Our question: among 11 films with (11-20) faces, which one has an ionisation energy of 5.883 eV, to within 0.100 eV? Each candidate is calculated separately with HSE06@PBE in GPAW 26.7.0. The geometry of each crystal comes from an earlier relaxation with PBE, a separate method.

From earlier calculations, we already know the band gap of each candidate. They are listed here.

```
candidate	crystal structure	film	band gap (eV)
AlH3(11-20)	R-3c	6.7 Å	3.34
MgPbSeS(11-20)	R3m	4.0 Å	3.29
RbLaO2(11-20)	R-3m	5.6 Å	2.70
BaAg2S2(11-20)	P-3m1	4.4 Å	2.27
AlInAsP(11-20)	R3m	10.3 Å	1.51
MgCdSeS(11-20)	R3m	4.2 Å	3.50
MgZnO2(11-20)	R3m	9.8 Å	3.54
AlGaB2N4(11-20)	P3m1	5.8 Å	3.23
Zn6Cd2SeS7(11-20)	–	8 Å, Se at the surface	3.24
Y2Se2S(11-20)	P-6m2	8.8 Å	1.84
Pb3TeSeS(11-20)	P3m1	8.9 Å	1.73
```

Earlier results for films with (11-20) faces show that those with a larger band gap mostly have a higher ionisation energy. We can use this to guide our choice.

First up is MgZnO2(11-20), for which we obtain 7.011 eV. The result is above the target. Following the rule of thumb, we move to a smaller band gap and choose RbLaO2(11-20) (2.70 eV), which gives 3.855 eV. A linear estimate from the last two results suggests a band gap of about 3.24 eV. Among the crystals still left, Zn6Cd2SeS7(11-20) is nearest, at 3.24 eV. Its result is 6.868 eV. If the band gap and the result were linked by a straight line, the target would sit at about 3.06 eV. We choose AlGaB2N4(11-20), whose band gap of 3.23 eV is closest, and get 5.950 eV. This is within the tolerance of the target, so this crystal is the one we were looking for.